Among 11 crystals of space group Fm-3m, one with a transverse speed of sound of 1.754 km/s, within 0.080 km/s, was sought. The transverse speed of sound was calculated for one candidate at a time with VASP 6.6.1 at the PBEsol level. Values of volume per atom from earlier calculations are collected below for all candidates.

```
candidate  volume per atom (Å³)
SrHf2CdO6                  13.5
Ba2SnPbO6                  14.9
NaSbF6                     18.4
Ba3Li                      48.2
CuPt7                      14.6
NaTl2RhF6                  15.1
Rb2SnCl6                   28.6
Cs2NaInF6                  17.5
Pd7Sb                      15.1
Cs2PdCl6                   29.2
Sr2VAlO6                   10.9
```

Among crystals of space group Fm-3m, a larger volume per atom has mostly been found together with a lower transverse speed of sound in earlier results. The choice of the next candidate is guided by this.

A first calculation for Ba3Li gave 0.987 km/s. Since the last result was too low, a candidate with a smaller volume per atom was taken. For Cs2PdCl6 (29.2 Å³), 1.345 km/s was obtained. A result below the target was obtained, so Rb2SnCl6 was selected, having a smaller volume per atom of 28.6 Å³. The calculation gave 1.471 km/s. The value falls short of the target. Accordingly, NaSbF6, whose volume per atom is smaller at 18.4 Å³, was calculated next and yielded 1.736 km/s. This crystal meets the tolerance and is recorded as the result of the search, which required four runs.